Which of these 12 crystals of four elements has an electronic permittivity of 5.668, within 0.200? We find out by calculating electronic permittivity for one candidate after another with PBE+D3(BJ) in VASP. The table below collects the minimum direct gap of the candidates, as found in earlier calculations.

| candidate | structure | minimum direct gap (eV) |
|---|---|---|
| In2BrClO2 | Pmm2 | 2.192 |
| MgAl2Se2S2 | R-3m | 2.316 |
| Zr2BrN2Cl | Pmm2 | 1.826 |
| Sb2S2IBr | Pmn2_1 | 1.742 |
| CaMgH4O4 | C2/m | 4.135 |
| GaSbI3Cl3 | P3 | 1.813 |
| BiSbI3Cl3 | P3 | 2.184 |
| Cs2CaH2Cl2 | P4/mmm | 3.849 |
| CaCdH4O4 | P2/m | 2.786 |
| Bi2IBrO2 | P4mm | 2.007 |
| AlBPN | R3m | 1.715 |
| InSbI3Cl3 | P3 | 2.031 |

For crystals of four elements, a larger minimum direct gap has mostly gone with a lower electronic permittivity in earlier results, so that's a useful guide here.

Our first calculation is for MgAl2Se2S2, and it gives 5.431.

Too low. Next is In2BrClO2, whose minimum direct gap is smaller at 2.192 eV, and it gives 3.947.

So In2BrClO2 took us further from the target, even though minimum direct gap said otherwise. Minimum direct gap is only a rough guide, and the search continues. Since the result is below the target, we pick AlBPN with its smaller minimum direct gap of 1.715 eV. That gives 7.155.

The linear estimate from the last two results says minimum direct gap should be about 1.936 eV. We take Bi2IBrO2, with 2.007 eV, the closest left, and get 7.303.

So Bi2IBrO2 took us further from the target, even though minimum direct gap said otherwise. Minimum direct gap is only a rough guide, and the search continues. Since the result is above the target, we pick BiSbI3Cl3 with its larger minimum direct gap of 2.184 eV. That gives 5.547.

This one meets the target of 5.668 within the tolerance, which makes it the crystal we were after.